Search over 14 crystals of three elements for a minimum direct gap of 3.021 eV, within 0.200 eV. Method: GLLB-SC. Program: GPAW. One candidate per run. Geometries were not relaxed here. They were taken from a relaxation with PBE.

The mean atomic mass of each candidate is already known:

```
candidate,structure,mean atomic mass (u)
Al2GaP3,Cc,36
CaZrO3,cubic perovskite,36
ScGa3O6,Cm,35
GeSnO4,Cmmm,43
GaAl3N4,Pm,26
CsCu2I3,Cmcm,107
ZrHfO4,I4_1/a,56
AlInP2,P-4m2,51
LiCuH2,I-42d,18
CsPbBr3,cubic perovskite,116
MgHgS2,R3m,72
KClO4,F-43m,23
GaAlN2,P-4m2,31
AlGaO3,R-3,29
```

For crystals of three elements, earlier results indicate that the minimum direct gap is mostly smaller where the mean atomic mass is higher. The search uses this to decide which candidate to try.

Run 1 is GeSnO4. Its minimum direct gap comes out as 2.446 eV. That is too low. So the next candidate has a lower mean atomic mass: ScGa3O6, with 35 u. It gives 4.859 eV. That is too high. So the next candidate has a higher mean atomic mass: Al2GaP3, with 36 u. It gives 3.114 eV. That matches 3.021 eV. Search done after three runs.